# Search among crystals of four elements for a target band gap

The task is to pick out, from 11 crystals of four elements, a crystal whose band gap is 0.447 eV within 0.100 eV. Candidates are run one after another with GLLB-SC in GPAW 26.7.0. The crystal structures used here come from relaxations done with rev-vdW-DF2. The table gives the mean atomic mass of every candidate, already known before the search.

| candidate | mean atomic mass (u) |
|---|---|
| GaB3PN3 (Pmm2) | 22 |
| Ge2BiSb3Te8 (Pm) | 124 |
| GaB5P3N3 (P-6m2) | 22 |
| W3MoTe3Se5 (P3m1) | 119 |
| HfSnSe2S2 (P3m1) | 87 |
| PbHClO (Pnma) | 65 |
| Ge2Sb4Te7Se (Cm) | 115 |
| GeSnSeS (P2_1/m) | 76 |
| CdGeSn2O4 (Cm) | 61 |
| GeSnTeSe (Pmc2_1) | 99 |
| MoSiN2Cl4 (Amm2) | 37 |

Guide for the search: among crystals of four elements, the mean atomic mass and the band gap have mostly moved in opposite directions in earlier results, a higher mean atomic mass going with a smaller band gap.

Began with PbHClO and got 5.606 eV. Too high, so next a crystal with a higher mean atomic mass: Ge2BiSb3Te8 (mean atomic mass 124 u), which gives 0.427 eV. This is the crystal sought (target 0.447 eV). Search stopped after two runs.